## Finding the biaxial strain in the (001) plane that gives AlNi2Cu3 (Pm) a chosen strain normal to the plane

The question is: what biaxial strain in the (001) plane brings the strain normal to the plane of AlNi2Cu3 (Pm) to 1.9 %, to within 0.2 %? The calculations use PET-OMat-S in UPET 0.3.1. For this question, the set of allowed settings is fixed: -2.4, -1.2, +1.2 and +2.4 %.

The first setting tried is +2.4 %, which gives -1.7 %. At this point the result is too low. It is known that a crystal that is stretched in a plane usually gets thinner across it. Applying this, the next setting is -1.2 %, and the run gives 0.9 %. A linear estimate from the last two runs puts the target near -2.6 %. We use the closest available setting, -2.4 %. It gives 1.8 %. The result meets the target of 1.9 % within the tolerance. The search stops here.